**Li (bcc) and the thickness of a film with (110) faces needed for a target work function**

At which thickness of a film with (110) faces does the work function of Li (bcc) reach 3.285 eV, within 0.008 eV? Calculations with PBE in CP2K answer this. The atomic positions and cell shapes are relaxed beforehand with PBEsol. We can compute the crystal only at 4.9, 7.3, 9.7 and 12.1 Å.

The first run, at 4.9 Å, gives 3.351 eV. The search starts at an extreme setting, and the value there is too high. That leaves only one direction to go. Setting 9.7 Å comes next and yields 3.248 eV. The target sits somewhere between 4.9 Å and 9.7 Å. A run at 7.3 Å returns 3.291 eV. This result lies close enough to the target of 3.285 eV, and the search ends after three runs.